### On the biaxial strain in the (0001) plane required for a given strain normal to the plane of Sn2SeS3 (P3m1)

At which biaxial strain in the (0001) plane does the strain normal to the plane of Sn2SeS3 (P3m1) come to −1.639 %, within 0.200 %? Calculations with PBE+D3(BJ), carried out in VASP 6.6.1, are used to answer this. The settings for which runs can be made are limited to -2, -1, +1 and +2 %. Values between or beyond these cannot be calculated.

The first run, at −2 %, gives 1.558 %. The current value is too high. It is known that a crystal that is stretched in a plane usually gets thinner across it, so the search continues with −1 %, which yields 0.777 %. A straight line through the last two runs reaches the target at about +2.1 %. The nearest available setting is +2 %, which gives −1.756 %. The target is thus met within the tolerance, and the search concludes after three runs.